### The pressure needed for a target mean nearest-neighbour distance in MnNi6Pt (P4/mmm)

We want the pressure at which MnNi6Pt (P4/mmm) has a mean nearest-neighbour distance of 2.5064 Å, to within 0.0040 Å. To find it we run PBE in VASP 6.6.1 at several settings. Calculations can be done at 0, 5, 10 and 20 GPa, and at no other setting.

Our first setting is 0 GPa. It gives 2.5320 Å. The current result is too high. It helps to recall that pressure usually brings the atoms closer together. Following that, we moved to 10 GPa, with a result of 2.4852 Å.

Fitting a straight line to the last two runs gives an estimate of about 5.5 GPa. We take 5 GPa, as close as we can get, and obtain 2.5070 Å. The result lies within the tolerance, and we stop the search at this point.

For reference, here are all the runs from this entry, in the order they were done.

| pressure (GPa) | mean nearest-neighbour distance (Å) |
|---|---|
| 0 | 2.5320 |
| 10 | 2.4852 |
| 5 | 2.5070 |